We look for the biaxial strain in the (001) plane that brings the minimum direct gap of Al4AsP3 (P-4m2) to 2.292 eV within 0.003 eV, using mBJ in VASP 6.6.1. A relaxation with PBE provides the crystal structures used here. Runs are possible at 0, +0.75, +1.5 and +2.25 %, and at no other setting.

A first run at 0 % returns 2.302 eV. We start at the end of the available settings, and the value comes out too high. The remaining settings all lie on one side, so we take +1.5 % next and find 2.212 eV. The target lies between the results at 0 % and +1.5 %, so we run at +0.75 %, between them. It gives 2.294 eV. This matches the target 2.292 eV within the tolerance, so no further run is needed. The search uses three runs.